For ScP (rock salt), we search for the pressure that gives a mean nearest-neighbour distance of 2.52 Å within 0.01 Å, using PBEsol in the unnamed plane-wave code. For this question, the data set offers runs at 0, 4, 8 and 16 GPa and nowhere else.

Starting at 0 GPa, the calculation gives 2.62 Å. So far the result is too high. Because pressure usually brings the atoms closer together, the next run uses 8 GPa and obtains 2.57 Å. A linear estimate from the last two runs puts the target near 16.0 GPa. We run at 16 GPa, the closest setting available, and obtain 2.52 Å. With this result inside the tolerance, the search is complete.